The aim here is to find the biaxial strain in the (001) plane at which ZnCd2Te2S (Imm2) has an in-plane stress of 1.09 GPa, give or take 0.10 GPa, using calculations with LDA in GPAW. Only certain settings are open to the calculations here, namely -2, -1, +1 and +2 %.

The first run, at -1 %, gives -0.57 GPa. At this point the value is too low. It is well established that more stretching needs more tensile stress, so +2 % is the sensible next step. It gives 1.04 GPa. That lies within the tolerance, and no further runs are needed.